The biaxial strain in the (110) plane at which TiVO4 (I-4m2) attains a chosen volume per atom

Using UPET 0.3.1 with PET-OMat-S, we looked for the biaxial strain in the (110) plane at which TiVO4 (I-4m2) attains a volume per atom of 11.780 Å³, accepting results within 0.010 Å³. Runs are available at 0, +0.75, +1.5 and +2.25 % and at no other settings.

A first run at 0 % returns 11.604 Å³. The value so far is too low. Since stretching a crystal usually gives it more volume, the next run moved to +0.75 %, which gave 11.694 Å³. Following a straight line through the two most recent runs, we expect the target around +1.47 %. At +1.5 %, the nearest available setting, we obtain 11.774 Å³. The result falls within the tolerance, so this setting is the one we keep.